The question here is which pressure gives AlInAsP (Pmm2) a band gap of 1.75 eV, to within 0.01 eV. Calculations with mBJ, run in VASP, are used to answer it. All calculations start from structures that were relaxed earlier with PBE. Within this protocol, a run can be made at each of 0, 0.5, 1 and 2 GPa, and at no setting outside this list.

We begin at 0 GPa, which yields 1.70 eV. At the outer end of the range, the first run fell short of the target. This leaves one direction open, and the protocol continues with 1 GPa. The value obtained there is 1.79 eV. The last two runs, joined by a straight line, point to roughly 0.56 GPa. The closest setting that can be used is 0.5 GPa, and it yields 1.75 eV. That is within the tolerance, and no further run is needed.

For reference, every run from the steps above is collected here in the order it was made.

\begin{tabular}{lr}
\hline
pressure (GPa) & band gap (eV) \\
\hline
0 & 1.70 \\
1 & 1.79 \\
0.5 & 1.75 \\
\hline
\end{tabular}